The task is to find the thickness of a film with (001) faces at which NaBF4 (Cmcm) has a minimum direct gap of 10.324 eV, to within 0.010 eV. The calculations use HSE06@PBE in GPAW. The crystal structures used here had been relaxed beforehand with r2SCAN. Only the following settings are available for runs: 3.4, 6.9, 10.3 and 13.7 Å.

Starting at 13.7 Å, we find 10.343 eV. The result at the extreme setting exceeds the target, which leaves settings on a single side. Of these, 6.9 Å is the next to run, and it returns 10.241 eV. Since the target falls between the values at 6.9 Å and 13.7 Å, the next run is at 10.3 Å, in between. The result is 10.318 eV. This result is close enough to the target of 10.324 eV, and we stop here after three runs.